This record follows a search through 10 crystals that contain yttrium for an effective hole mass of 0.543 mₑ, within 0.060 mₑ. Each candidate is calculated in turn with PBE, using Quantum ESPRESSO. All crystal structures were first relaxed with PBEsol, and the calculations were then done on those structures. For each candidate, the band gap from earlier calculations is as follows.

```
candidate	structure	band gap (eV)
Y2Se2S	P-6m2	0.85
YAlN2	Pm	1.04
Y2GaBN4	P3m1	0.80
YAlO3	R-3c	5.14
Y5InN6	C2/m	0.65
YScP2O8	I-4m2	4.37
Y3Sc2InN6	P2/m	0.57
Y2ScAlO6	R3	4.78
LaYTaNbO8	P2	3.57
YScAl2O6	I-42m	3.07
```

Earlier results for crystals that contain yttrium show that those with a larger band gap mostly have a larger effective hole mass. This guides the choice of the next candidate.

Starting with Y2ScAlO6, we obtain 1.143 mₑ. Since the result exceeds the target, the next choice is YScAl2O6, whose band gap of 3.07 eV is smaller. It yields 1.084 mₑ. The value is too high, which points to a smaller band gap. The next choice, YAlN2 at 1.04 eV, yields 0.576 mₑ. The search therefore ends with this crystal.